Problem: find the biaxial strain in the (0001) plane for which the volume per atom of AlGaF6 (R-3) is 12.15 Å³, within 0.02 Å³. Method: calculations with PBE, carried out in VASP 6.6.1. The available settings are 0, +0.75, +1.5 and +2.25 %, and no other values can be run.

The search begins with a run at 0 %, which gives 12.00 Å³. It is known that stretching a crystal usually gives it more volume. Since the value so far is too low, this points the search toward +1.5 %, and that setting gives 12.29 Å³. The linear estimate from the last two runs is about +0.78 %. The closest setting we can use is +0.75 %, and there the result is 12.14 Å³. This is within the tolerance of the target, so the search ends here.